Which of 11 crystals that contain tin has a band gap of 0.7 eV, within 0.1 eV? We compute the band gap one candidate at a time with PBEsol in CP2K.

Earlier calculations give the mean nearest-neighbour distance of each candidate:

```
candidate    structure  mean nearest-neighbour distance (Å)
Si3Sn            P-4m2                                2.451
Mg2ZrSnO6        Fm-3m                                2.191
GeSnO4            R-3m                                1.785
Sn2CO2           I-4m2                                2.069
SiGe3Sn2N8          C2                                1.857
CoSn         NiAs type                                2.586
PbSnS2            R-3m                                2.931
VSnO4             Cmmm                                1.951
HfSiGeSn3N8         Pm                                1.913
WSnO5             I4mm                                1.853
WSn3Pb3O12          R3                                2.077
```

Earlier results for crystals that contain tin show that those with a larger mean nearest-neighbour distance mostly have a smaller band gap, which guides the choice.

We start with PbSnS2, which gives 0.0 eV.

Below the target, hence CoSn next, whose mean nearest-neighbour distance of 2.586 Å is smaller. Result: 0.0 eV.

Too low. Next is Mg2ZrSnO6, with the smaller mean nearest-neighbour distance of 2.191 Å, giving 0.7 eV.

Mg2ZrSnO6 reaches 0.7 eV, which meets the target.